Our aim is to tune the strain along [010] under uniaxial stress until the mean nearest-neighbour distance of Ti2S3O (Amm2) equals 2.1752 Å within 0.0004 Å, with every step computed using PET-OMat-S in UPET. A run is possible at each of -1.6, -0.8, 0, +0.8 and +1.6 %, and these are the only settings we can use.

Starting at 0 %, we obtain 2.1764 Å.

The result up to this point is too high. It is known that stretching a crystal usually moves its atoms apart, so the setting has to be shifted accordingly, and with -0.8 % the calculation gives 2.1742 Å. Between the neighbouring settings -0.8 % and 0 % the result passes the target of 2.1752 Å, but neither of them lands within the tolerance. The search therefore stops here, with -0.8 % as the closest setting at 2.1742 Å. Drawing a straight line between the two results, one would expect to hit the target at about -0.44 %.